### Search for the strain along [001] under uniaxial stress that gives Hf2Si2PI (P4mm) the wanted volume per atom

At which strain along [001] under uniaxial stress does the volume per atom of Hf2Si2PI (P4mm) reach 18.599 Å³, within 0.020 Å³? This was determined with PBEsol calculations in VASP. At -2, -1, 0, +1 and +2 %, and at no other setting, runs could be performed.

Starting at +2 %, the calculation yields 18.962 Å³. The value obtained so far is too high. Since stretching a crystal usually gives it more volume, the next run uses 0 %, which gives 18.707 Å³. Next, -1 % is chosen as the available setting nearest to -0.8 %, where a straight line through the last two results meets the target. It gives 18.588 Å³. With this value inside the tolerance, the search is complete.